### Screening of crystals that contain tin for a target longitudinal speed of sound

For 12 crystals that contain tin, the longitudinal speed of sound is computed one by one with MACE-MPA-0 using MACE, until a value of 4.7 km/s within 0.2 km/s is found.

In the following table, the mean nearest-neighbour distance known from earlier calculations is shown for each candidate.

```
candidate    structure  mean nearest-neighbour distance (Å)
Ag2AuSn           Pmm2                                 2.97
Sr2SnPbO6        Fm-3m                                 2.25
Ge2Sn2Te3Se         Cm                                 2.88
Na2SnBi5        I4/mmm                                 3.48
Ni2SnBi          P-3m1                                 2.62
Mg2SiSnN4         Ama2                                 1.89
BaSrTaSnO6      P4/mmm                                 2.20
CsKSnCl6         F-43m                                 2.75
ZrTiSiSnO8         P-1                                 1.89
Si3GeSn2N8          Cc                                 1.79
Sr3Nb2SnO9      P4/mmm                                 2.21
Ni6Sn2B          P-62m                                 2.28
```

In earlier results for crystals that contain tin, the mean nearest-neighbour distance and the longitudinal speed of sound mostly change in opposite directions: a larger mean nearest-neighbour distance is accompanied by a lower longitudinal speed of sound. The choice of candidates follows this trend.

Starting with Sr2SnPbO6, the result is 5.2 km/s.

The value exceeds the target. Next, Ni6Sn2B is chosen for its larger mean nearest-neighbour distance (2.28 Å), and 4.7 km/s is obtained.

The crystal looked for is thus identified, its result matching the target of 4.7 km/s.